This section reports on a search among 14 crystals of space group Pmm2 for one with an effective hole mass of 1.57 mₑ, with a tolerance of 0.06 mₑ. Each candidate is calculated in turn with r2SCAN in VASP. The structures used here were relaxed beforehand with PBEsol. The minimum direct gap of each candidate is known from earlier calculations and is listed below.

```
candidate	minimum direct gap (eV)
Ca2TiSnO6	3.74
Hf3TiO8	3.28
Al4SbAs2P	1.07
Si7Ge5	0.68
NbAlPb2O6	1.84
ZnCdSeS	1.52
Al5InAs4P2	1.73
Si3Ge3SnC	0.30
AlGa2InSb4	0.61
ScAl2InSb4	1.18
Al4Sb3P	0.95
Mg2ZnCdO4	2.84
SrHfTiPbO6	3.37
ZrSnPb2O6	3.03
```

Earlier results for crystals of space group Pmm2 show that those with a larger minimum direct gap mostly have a larger effective hole mass, and this guides the choice of candidates.

The search started from Si7Ge5, for which the calculated effective hole mass is 0.17 mₑ. Because the result is too low, a candidate with a larger minimum direct gap followed, namely Ca2TiSnO6 with 3.74 eV. The calculated value is 1.61 mₑ. This crystal meets the requirement, and the search is accordingly closed.